# Searching among single layers for a crystal with a target electron affinity

This experiment searches 10 single layers for an electron affinity of 5.23 eV, allowing 0.06 eV either way. Each candidate is calculated separately with LDA, using PySCF. Structural relaxation was not part of these runs. It had been done before, with PBE.

The table below summarises the band gap for each candidate, taken from earlier calculations.

| candidate | band gap (eV) |
|---|---|
| GaBi3Te3Se3 | 0.472 |
| GeSnSe4 | 0.203 |
| InTe | 1.286 |
| Pt2SnSe6 | 1.070 |
| InBi3Te3Se3 | 0.648 |
| Pt2SnTe6 | 0.361 |
| InS | 1.499 |
| HfSe2 | 0.754 |
| LiCuBr2 | 2.129 |
| Sn4Te3Se | 0.737 |

Earlier results for single layers show that those with a larger band gap mostly have a smaller electron affinity. This guides the choice of the next candidate.

The first candidate is LiCuBr2, with an electron affinity of 3.67 eV. The value is too low, so the search turns to a smaller band gap: HfSe2, at 0.754 eV, gives 5.14 eV. A linear estimate from the last two results places the target near a band gap of 0.670 eV. The closest remaining candidate is InBi3Te3Se3, with 0.648 eV, which yields 5.19 eV. That is within the tolerance, so this is the crystal the search was meant to find.